# Selecting from crystals of space group Imm2 by formation energy

This search looks through 14 crystals of space group Imm2 for a formation energy of −0.439 eV/atom, within 0.100 eV/atom. I ran r2SCAN calculations in VASP for one candidate after another. The candidates and their known mean atomic mass are as follows.

| candidate | mean atomic mass (u) |
|---|---|
| HfTiTaO6 | 55.9 |
| Ti2Ta2NbC5 | 61.1 |
| In4Cu4SeS7 | 63.6 |
| Al3PN2 | 23.3 |
| Ga5P4N | 48.7 |
| InB2Sb3 | 83.6 |
| Ga3In2Sb3P2 | 86.6 |
| Sc2Al2Ga2InN7 | 35.4 |
| BiAs3Te4Se2 | 110.2 |
| B3PN2 | 15.2 |
| CuGe2Te2Se | 90.5 |
| Ga3PN2 | 44.7 |
| BaSrTi2O6 | 41.7 |
| LuTaO4 | 70.0 |

I guide the choice by a trend seen in earlier results for crystals of space group Imm2: those with a higher mean atomic mass mostly have a higher formation energy.

Starting candidate: Sc2Al2Ga2InN7, result −0.974 eV/atom. To bring the value up, I picked Ga3PN2, with a higher mean atomic mass (44.7 u), and got −0.449 eV/atom. With this result inside the tolerance, I have found the crystal, after two runs.